One candidate at a time, Tersoff calculations in LAMMPS are used to find which of 9 elemental crystals reaches a maximum zone-centre phonon frequency without LO shift of 333 cm⁻¹, to within 10 cm⁻¹.

Values of bulk modulus for the candidates are known from earlier calculations and are given in the following table.

```
candidate      bulk modulus (GPa)
Si (Ia-3)                   95.72
Ge (P6_3/mmc)               75.79
Si (diamond)                97.78
Ge (Cmcm)                   62.63
Si (Cmcm)                   83.32
Si (P6_3/mmc)               97.81
Ge (P4_32_12)               33.26
Si (I4/mmm)                 89.14
Ge (diamond)                75.85
```

Earlier results for elemental crystals show that those with a higher bulk modulus mostly have a higher maximum zone-centre phonon frequency without LO shift. This trend, which holds for elemental crystals, was used to guide the choice.

Starting with Ge (P4_32_12), a maximum zone-centre phonon frequency without LO shift of 292 cm⁻¹ is obtained. Too low. Next is Ge (P6_3/mmc), whose bulk modulus is higher (75.79 GPa). Result: 330 cm⁻¹. The crystal sought is therefore this one. No further candidates were examined.